Looking for the biaxial strain in its plane that puts the film height of VClO (single layer) at 5.228 Å to within 0.020 Å, using vdW-DF-C09 calculations in SIESTA. The available settings are limited to -2, -1, 0, +1 and +2 %, and the answer must be sought among these.

We started at 0 % and got 5.037 Å. Below target. A second run at −1 % should show the direction. It gives 5.126 Å. Drawing a straight line through the last two points puts the target near −2.1 %. So next is −2 %: 5.235 Å. That matches 5.228 Å within the tolerance. Search finished.